Which of the films with (010) faces meets a target ionisation energy

The aim is to find, among 12 films with (010) faces, one with an ionisation energy of 7.01 eV, give or take 0.10 eV. Candidates are calculated one by one with PBEsol in VASP. For every candidate, earlier calculations provide the band gap, listed below.

```
candidate         crystal structure                    film  band gap (eV)
AlIn5As6(010)                    Cm                  12.7 Å           0.74
SnO2(010)                      Pbca                   9.7 Å           1.67
Ga3AsPN(010)                     Cm                   7.3 Å           1.51
Ga3In2SbAs4(010)                 Cm                   4.2 Å           1.39
MgZnO2(010)                    Pmmn                   8.5 Å           2.24
MgCd3O4(010)                   Amm2                   8.6 Å           0.77
ZnHg2Te2S(010)                 Imm2                   6.6 Å           0.54
HfSnO4(010)                       –  10 Å, O at the surface           1.33
MgPbS2(010)                    Pmmn                  17.1 Å           1.35
Cu2SiSeS2(010)                 Imm2                  22.0 Å           0.33
GaAlN2(010)                      Cm                   4.7 Å           1.65
Mg2ZnHgSe4(010)                  Cm                  10.5 Å           1.66
```

For films with (010) faces, earlier data suggest the band gap and the ionisation energy mostly rise together: a larger band gap usually means a higher ionisation energy. This steers the search.

Candidate one is SnO2(010), and it gives 8.17 eV. Too high, so the next pick has a smaller band gap. That is HfSnO4(010), at 1.33 eV, and it comes out at 7.00 eV. That is a match, which ends the search after two runs.